## Screening crystals that contain oxygen for a target shear modulus

We screen 10 crystals that contain oxygen for a shear modulus of 22.8 GPa, within 5.0 GPa, calculating one candidate after another with r2SCAN+D3(BJ) in the unnamed code.

From earlier calculations, the candidates have the following volumes per atom.

```
candidate	volume per atom (Å³)
AlInCu2O4 (P-3m1)	11.621
ZrHfTiGeO8 (P2)	12.428
SrZrTeO2 (P4/mmm)	21.060
LaIO (P4/nmm)	26.398
Sc2ZnO4 (spinel)	11.752
PH2C8OF3 (P-1)	11.790
TeCO (R3m)	27.458
ScZn2Ga3O8 (R-3m)	10.614
TiO2 (rutile)	10.320
HfGeO4 (Cmmm)	10.886
```

Earlier results for crystals that contain oxygen show that those with a larger volume per atom mostly have a lower shear modulus, which guides the choice.

HfGeO4 comes first and gives 124.3 GPa.

This is too high, so a crystal with a larger volume per atom is next: TeCO, at 27.458 Å³. It gives 4.1 GPa.

Linear estimation from the last two results suggests a volume per atom near 24.880 Å³. Among the remaining crystals, LaIO with 26.398 Å³ is closest and gives 22.5 GPa.

This crystal satisfies the target within tolerance and is the one sought.